# Screening crystals that contain arsenic by effective hole mass

This search covers 15 crystals that contain arsenic. The target is an effective hole mass of 0.265 mₑ, within 0.007 mₑ. We run r2SCAN+D3(BJ) in GPAW for one candidate at a time. The structures used here come from an earlier relaxation with PBEsol, which is another method. Here is the band gap for each candidate, taken from earlier calculations.

```
candidate           band gap (eV)
AlGa7As5P3 (Cm)             1.466
In3AsP2 (Imm2)              0.728
Ga3AsP2 (Imm2)              1.740
Ga2InAsP2 (P3m1)            1.083
AlGa3Sb2As2 (Pmm2)          0.480
Ga6SbAs3P2 (Cm)             0.727
Al3As2P (I-4m2)             1.805
Al2BiAs (P-4m2)             0.587
Al3AsP2 (Imm2)              1.807
Al3Ga3As2P4 (Cm)            1.691
Al2Ga2SbAs3 (Amm2)          0.745
Al4GaAs5 (Imm2)             1.806
Ga3AlAs4 (Pm)               1.283
Al3Ga3As4P2 (Cm)            1.728
AlGaInAs3 (P3m1)            0.654
```

Earlier results for crystals that contain arsenic show a pattern. Those with a larger band gap mostly have a larger effective hole mass. This guides our choice.

For Al3AsP2, the first candidate, the effective hole mass is 0.363 mₑ. The value is above the target. So the next crystal should have a smaller band gap. Ga2InAsP2 has 1.083 eV, and it gives 0.179 mₑ. A straight line through the last two results puts the target at a band gap of about 1.421 eV. Of the crystals left, AlGa7As5P3 comes nearest, with 1.466 eV. It gives 0.188 mₑ. This is too low. So we pick a crystal with a larger band gap: Al4GaAs5, with 1.806 eV. It gives 0.240 mₑ. The search ends here without a match. From the results so far and the search rule, the wanted crystal should have a band gap between 1.806 eV and 1.807 eV. No untried candidate lies in that range. The closest result was for Al4GaAs5, with 0.240 mₑ.